**Searching among fluorine interstitials in crystals that contain oxygen for a wanted defect formation energy**

The question here was which of the 10 fluorine interstitials in crystals that contain oxygen reaches a defect formation energy of -0.9 eV to within 0.1 eV. I used PBEsol in GPAW and calculated the candidates one after the other. Earlier calculations give the maximum shift of a host atom for every candidate. I list them below.

| candidate | crystal structure | defect | max. shift of a host atom (Å) |
|---|---|---|---|
| TeO2 | P4_12_12 | F interstitial, cell of 25 atoms | 1.04 |
| SiGeO4 | P2_1 | F interstitial, cell of 25 atoms | 0.59 |
| ScNb2InO8 | P2 | F interstitial, cell of 25 atoms | 1.04 |
| GeO2 | P3_221 | F interstitial, cell of 28 atoms | 0.85 |
| ScAl2InO6 | R3 | F interstitial, cell of 41 atoms | 1.13 |
| ScZnInO4 | R3m | F interstitial, cell of 29 atoms | 0.29 |
| ZrHf2GeO8 | I-42m | F interstitial, cell of 25 atoms | 0.33 |
| ZnCdO2 | P3m1 | F interstitial, cell of 37 atoms | 0.18 |
| Si3GeO8 | C2 | F interstitial, cell of 25 atoms | 0.81 |
| Si3PbO8 | C2 | F interstitial, cell of 25 atoms | 0.87 |

My choice was guided by a trend in earlier results for fluorine interstitials in crystals that contain oxygen: those with a larger maximum shift of a host atom mostly also have a higher defect formation energy.

My first calculation was for the F interstitial in Si3GeO8, with a result of 0.5 eV.

Since the result was above the target, I moved to a smaller maximum shift of a host atom and tried the F interstitial in ZnCdO2 (0.18 Å), which gave -0.9 eV.

This crystal is the one I was looking for, so the search ended there.